This search goes through 13 crystals that contain niobium to find one with a transverse speed of sound of 3.9 km/s, within 0.1 km/s. Candidates are calculated one by one with PET-MAD-S 1.6, using UPET 0.3.1. Earlier calculations give the mean nearest-neighbour distance of each candidate, as listed below.

| candidate | structure | mean nearest-neighbour distance (Å) |
|---|---|---|
| TiTa2NbC4 | R3m | 2.21 |
| TiNbSi2 | Pmmm | 2.59 |
| NbV2CN2 | Pm | 1.96 |
| TaNb2N3 | R32 | 2.23 |
| Nb4As3C | P3m1 | 2.51 |
| Hf3NbN4 | C2/c | 2.22 |
| HfTiNb2N4 | Pmm2 | 2.16 |
| Hf3Nb5C8 | Amm2 | 2.24 |
| NbMoCN | Pmm2 | 2.20 |
| NbRuMoC | P-6m2 | 2.29 |
| NbCu2Ir | P4/mmm | 2.62 |
| NbP | I4_1md | 2.54 |
| NbRe3Te4S4 | R3m | 2.50 |

Among crystals that contain niobium, a larger mean nearest-neighbour distance mostly goes with a lower transverse speed of sound, as earlier results show. We use this to choose among the candidates.

Candidate 1 is NbCu2Ir, with a calculated transverse speed of sound of 1.9 km/s. The result is below the target. The next choice is a crystal with a smaller mean nearest-neighbour distance: TiTa2NbC4, at 2.21 Å. It gives 3.9 km/s. This matches the target of 3.9 km/s within the tolerance, so this crystal is the one we are looking for.